## Biaxial strain in the (010) plane required for a target in-plane stress in WMoO6 (Pmm2)

For WMoO6 (Pmm2), the biaxial strain in the (010) plane giving an in-plane stress of -8.4 GPa, within 0.8 GPa, was sought. The runs used PBEsol in VASP. Runs were available for -2, -1, +1 and +2 %, and only for these.

The search began at +2 %, which gave 6.6 GPa.

It is known that more stretching needs more tensile stress. With the value too high, -1 % was chosen next and gave -4.1 GPa.

The straight line through the last two points crossed the target at about -2.2 %. At -2 %, the nearest setting, the result was -8.8 GPa.

Since this met the target within the tolerance, the search was complete after three runs.